# Finding the strain along [001] under uniaxial stress that gives RuSn2 (I4/mcm) the wanted density of states near the Fermi level

The goal is to find the strain along [001] under uniaxial stress at which the density of states near the Fermi level for RuSn2 (I4/mcm) comes to 0.73 states/eV per atom, within 0.01 states/eV per atom. I ran WC calculations in FLEUR at several settings. The crystal structures were relaxed beforehand with a different method, PBEsol. For reference, the setup only allows runs at -3, -2, -1 and 0 %.

First run: -1 %, giving 0.69 states/eV per atom.
That falls short of the target. To find the direction, the second run is at -3 %, giving 0.78 states/eV per atom.
A straight-line fit to the last two runs points to about -1.9 %. The nearest setting is -2 %, with a result of 0.73 states/eV per atom.
That's within the tolerance, so the search is done.

Below is the full list of runs, in the same order as they were carried out.

```
strain (%)  DOS within 0.2 eV of the Fermi level (states/eV per atom)
-1                                                               0.69
-3                                                               0.78
-2                                                               0.73
```